Sought is the biaxial strain in the (0001) plane at which Hg2TeS (P3m1) has a mean nearest-neighbour distance of 2.6504 Å, within 0.0010 Å. Calculations with PBEsol in GPAW 26.7.0 are used. The settings available for runs are limited to -2, -1, 0, +1 and +2 %.

The first run, at 0 %, gives 2.6440 Å.

It is known that stretching a crystal usually moves its atoms apart. With the current value too low, +1 % was therefore chosen next, and 2.6503 Å was obtained. This result lies within the tolerance of the target value, so no further runs were made.